At which share of Zn replaced by Mg does the lattice parameter c of Zn4CdTe5 (Cm) come to 18.40 Å, within 0.04 Å? This is determined from SevenNet-l3i5 calculations carried out in SevenNet. Runs can be performed at 0, 12.5, 62.5, 87.5 and 100 % and at no other settings.

Starting at 100 %, the calculation returns 19.05 Å. The search began at an extreme of the available settings. The value obtained there was too high, which leaves only settings on one side. Of these, 87.5 % is taken next and gives 18.98 Å.

The last step went in the right direction but not far enough. The next run, at 12.5 %, further along, gives 18.43 Å. This value meets the target of 18.40 Å within the tolerance, and no further run is needed.